Goal: the biaxial strain in the (110) plane that brings the band gap of BaTiO3 (cubic perovskite) to 1.638 eV, within 0.009 eV. Each run is a calculation with PBE in VASP. For reference, the settings that can be run are 0, +0.8, +1.6 and +2.4 %. Values in between cannot be computed directly.

At 0 % the result is 1.698 eV. The value from the first run, taken at an end of the range, was too high. The settings left to try all lie on the same side of it. Of these, +0.8 % is next, with a result of 1.641 eV. With this result inside the tolerance, the search is complete after two runs.